**Tuning the volume per atom of In2BAs3 (P3m1) by biaxial strain in the (0001) plane**

At which biaxial strain in the (0001) plane does In2BAs3 (P3m1) have a volume per atom of 24.3 Å³, to within 0.1 Å³? We address this with PET-OMAD-S calculations in UPET. The set of possible settings was limited to 0, +1, +2 and +3 %.

The first run, at 0 %, gives 23.2 Å³. The value obtained so far is too low. Since stretching a crystal usually gives it more volume, the search moves to +2 %. This run gives 23.9 Å³. By a linear estimate, the target lies at roughly +3.1 %. The run is made at +3 %, the nearest available setting. It returns 24.2 Å³. The tolerance is met, and the search stops after three runs.